Matching a required mean nearest-neighbour distance within crystals that contain tin

The question is which of these 10 crystals that contain tin has a mean nearest-neighbour distance of 1.8707 Å, within 0.0400 Å. The mean nearest-neighbour distance is calculated with revTPSS in VASP, one candidate at a time.

The table below gives the known mean atomic mass of each candidate.

```
candidate  structure  mean atomic mass (u)
Sn2TeS        P4/mmm                  99.3
SnS2           Fd-3m                  60.9
Mg2TiSnO6     P4/mmm                  31.1
TiSnPb2O6     P4/mmm                  67.7
SnPb4S5       I4/mmm                 110.8
Hf3SnO8        P-43m                  65.2
KScSn2O6        Amm2                  41.7
GeSnPb2        P-4m2                 151.4
Li2SnTeO6         R3                  35.6
Mg4SiSnO8       P3m1                  26.6
```

In earlier results for crystals that contain tin, the mean atomic mass and the mean nearest-neighbour distance mostly rise together. A higher mean atomic mass therefore points to a larger mean nearest-neighbour distance, and that guides the choice.

The search begins with TiSnPb2O6, which gives 2.1408 Å. To bring the value down, the next candidate has a lower mean atomic mass: KScSn2O6 (41.7 u). The result is 2.1171 Å. The last result lies above the target. Going to a lower mean atomic mass, the choice is Mg4SiSnO8 with 26.6 u, giving 1.8734 Å. That is within the tolerance, so this crystal is the one being looked for.